The effective electron mass of crystals that contain oxygen and a search for a chosen value

Suppose we want a crystal with an effective electron mass of 1.332 mₑ, give or take 0.060 mₑ, among 13 crystals that contain oxygen. We calculate the effective electron mass of the candidates one by one with PBEsol, using VASP. Earlier calculations already give the minimum direct gap of each candidate, as listed in the following table.

| candidate | structure | minimum direct gap (eV) |
|---|---|---|
| Sc2Ga3In3O12 | R3 | 2.52 |
| Ba3Sc2O5F2 | I4/mmm | 4.14 |
| ZnGa2In2CdO8 | Pm | 0.86 |
| Sc2ZrPbO6 | P4/mmm | 1.08 |
| HfZn2SiO6 | P2_1/c | 3.35 |
| ZrHfTi2O8 | P422 | 3.01 |
| Y2ZrHfO7 | Cm | 4.47 |
| Rb3TaO8 | I-42m | 3.34 |
| YOF | R-3m | 4.94 |
| BaSrZrTiO6 | I-4 | 2.47 |
| ScNbO4 | P2/c | 3.57 |
| MgZrCdGeO6 | R3 | 3.08 |
| MgZn2CdO4 | Ima2 | 0.88 |

Among crystals that contain oxygen, earlier results show that the effective electron mass is mostly larger when the minimum direct gap is larger. This guided which candidate we tried. The calculation for BaSrZrTiO6, the first candidate, gives 0.654 mₑ. That is too low. The next candidate should have a larger minimum direct gap, so we choose HfZn2SiO6, with 3.35 eV, and obtain 0.339 mₑ. The result for HfZn2SiO6 moved away from the target, against the rule of thumb. So the minimum direct gap is not all that counts, and we continue the search. Since we are below the target, we look for a larger minimum direct gap. For YOF it is 4.94 eV, and the result is 1.329 mₑ. This crystal is therefore the one we set out to find, with 1.332 mₑ as the target, and no further candidates needed checking.